We search for the pressure that gives K2S (antifluorite) a change in volume per atom of −7.4 % within 0.6 %. The change in volume per atom is calculated with PBEsol in Quantum ESPRESSO. Only the settings 2, 4, 6 and 8 GPa are available for calculation.

A first calculation at 6 GPa gives −17.3 %. This is below the target. Since one run gives no direction, a second is made at 8 GPa. The result is −20.7 %. The last step was in the wrong direction. Going the other way, the run at 4 GPa gives −13.2 %. From a straight line through the last two results, the target lies at about 0.9 GPa. The next run is at 2 GPa and gives −7.8 %. This result matches the target of −7.4 % within the tolerance. The search ends here, after four runs.